The question here is the biaxial strain in the (100) plane at which Cd4HgSe5 (I-4m2) attains a volume per atom of 29.67 Å³, within 0.04 Å³, and it is answered by calculations with r2SCAN in VASP 6.6.1. Runs could be performed at 0, +1, +2 and +3 % and at no other settings.

Starting at +1 %, the value obtained is 29.36 Å³.

Here the value was too low, and stretching a crystal usually gives it more volume. The next setting chosen on that basis was +2 %, giving 29.66 Å³. The result falls within the tolerance, which concluded the search.